### Finding the pressure that gives MgMoN2 (P6_3/mmc) a set basal-plane lattice thermal conductivity at 300 K

We want the pressure at which the basal-plane lattice thermal conductivity at 300 K of MgMoN2 (P6_3/mmc) reaches 76 W/(m K), within 1 W/(m K). PBEsol calculations in VASP 6.6.1 answer this. The runs exist for 0, 4, 8, 12 and 16 GPa, and for no other settings.

We start at 0 GPa. The result is 68 W/(m K).

With the first run placed at the extreme end of the range and its result too low, the search could only move in one direction. 8 GPa was therefore tried next, giving 83 W/(m K).

A straight line through the last two runs reaches the target at about 4.3 GPa. The nearest available setting is 4 GPa. It gives 75 W/(m K).

The result is within the tolerance, so no further run is needed.

Each run from the steps above has one row in the table. The rows follow the order of the runs.

```json
[
  {"pressure (GPa)": 0, "basal-plane lattice thermal conductivity at 300 K (W/(m K))": 68},
  {"pressure (GPa)": 8, "basal-plane lattice thermal conductivity at 300 K (W/(m K))": 83},
  {"pressure (GPa)": 4, "basal-plane lattice thermal conductivity at 300 K (W/(m K))": 75}
]
```